At which pressure does Co4Si3Ge (R3) reach a mean nearest-neighbour distance of 2.2778 Å, within 0.0009 Å? We answer that by running PET-MAD-S 1.6 calculations in UPET 0.3.1. We can only run it at 0, 2.5, 5 and 7.5 GPa, so those are the settings to pick from.

Starting at 0 GPa, we get 2.2964 Å. We know that pressure usually brings the atoms closer together. With the current value too high, the sensible next step is 2.5 GPa, and that gives 2.2902 Å. A linear estimate based on the last two runs says about 7.5 GPa. The nearest setting we have is 7.5 GPa, giving 2.2784 Å. That's within the tolerance of the target, so we can stop here.